## Which biaxial strain in the (001) plane brings Zr2HfTiN4 (Pmm2) to the wanted in-plane stress?

At which biaxial strain in the (001) plane does the in-plane stress of Zr2HfTiN4 (Pmm2) come to -6.8 GPa, within 1.0 GPa? We run r2SCAN calculations in VASP 6.6.1 to find out. At present the workflow accepts just the settings -2, -1, +1 and +2 %.

We begin with a run at -2 %, which gives -12.9 GPa.

The current value is too low, and more stretching needs more tensile stress. The next run therefore uses -1 % and returns -6.2 GPa. That meets the tolerance, and the search for -6.8 GPa ends here.